### Finding the pressure at which ScBP2 (P-3m1) reaches a target mean nearest-neighbour distance

We look for the pressure that brings the mean nearest-neighbour distance of ScBP2 (P-3m1) to 2.2453 Å (tolerance 0.0030 Å), using r2SCAN in VASP. Runs are possible only at 0, 2.5, 5 and 7.5 GPa.

Starting at 5 GPa, the calculation returns 2.2238 Å. Because pressure usually brings the atoms closer together, a value that is too low calls for a step toward 0 GPa. That run yields 2.2547 Å. The last two runs, joined by a straight line, point to about 1.5 GPa. The next run, at 2.5 GPa, the nearest available setting, gives 2.2385 Å. The target, 2.2453 Å, falls between two neighbouring settings, 0 GPa and 2.5 GPa. Neither result lies within the tolerance, so no setting fits. 2.5 GPa comes nearest with 2.2385 Å. By linear interpolation, the target corresponds to about 1.5 GPa.